Among 9 crystals that contain oxygen, we look for an elastic constant C11 of 93.5 GPa within 9.0 GPa. Candidates are run one after another, with PBEsol in VASP 6.6.1.

Earlier calculations provide the following values of formation energy for the candidates.

```
candidate         structure  formation energy (eV/atom)
LiIO3                  P6_3                      −1.121
Zr3HfO8               P-4m2                      −3.567
AlInO3     cubic perovskite                      −1.955
Nb2Cd2O7              Fd-3m                      −2.195
LuYAl2O6                 R3                      −3.228
SrCu2O2            I4_1/amd                      −1.424
CdAl2O4              spinel                      −2.541
CaO               rock salt                      −3.089
CaMgAl4O8             F-43m                      −3.048
```

For crystals that contain oxygen, those with a higher formation energy mostly have a lower elastic constant C11. We use this to choose the next candidate. First candidate: LuYAl2O6, with 332.1 GPa. Since the result is too high, the next candidate has a higher formation energy: SrCu2O2, at −1.424 eV/atom, giving 111.5 GPa. The linear estimate is a formation energy of about −1.277 eV/atom. The closest remaining candidate is LiIO3, at −1.121 eV/atom, which gives 96.4 GPa. This crystal fits, and the search is done after three runs.